### WC (P-6m2): volume per atom against isotropic strain

Question: at which isotropic strain does the volume per atom of WC (P-6m2) reach 9.95 Å³, within 0.06 Å³? We answer this with LDA calculations in the unnamed plane-wave code. Only the settings -3, -2.5, -2, -1.5, -1, -0.5, 0, +0.5, +1, +1.5, +2, +2.5 and +3 % are available for runs.

The first run, at 0 %, gives 10.13 Å³. The search stands at a value that is too high. It is known that a stretched lattice has more volume per atom. Following that, the next setting is −3 %. It gives 9.24 Å³. A straight line through the last two points hits the target near −0.61 %. Running at −0.5 %, the closest setting, gives 9.98 Å³. That is close enough to 9.95 Å³. We stop after three runs.